The aim is to find the biaxial strain in the (0001) plane at which the Fermi velocity of ZrMoN2 (P-6m2) reaches 2.298 ×10⁵ m/s, within 0.003 ×10⁵ m/s. This is determined by calculations with PBEsol in Quantum ESPRESSO 7.5. Calculations are available only at the following settings: 0, +1, +2 and +3 %.

At 0 %, the starting point, the calculation returns 2.419 ×10⁵ m/s. With the first run placed at the limit of the range and its value above the target, the choice of direction is fixed. The workflow proceeds to +1 %, for which the result is 2.328 ×10⁵ m/s. The direction of the last step was correct, though the target was not yet reached. A run at +2 %, further along, yields 2.296 ×10⁵ m/s. The deviation from 2.298 ×10⁵ m/s is within the tolerance. The search is therefore complete after three runs. Interpolation between the calculated points places the exact value of 2.298 ×10⁵ m/s at approximately +1.94 %.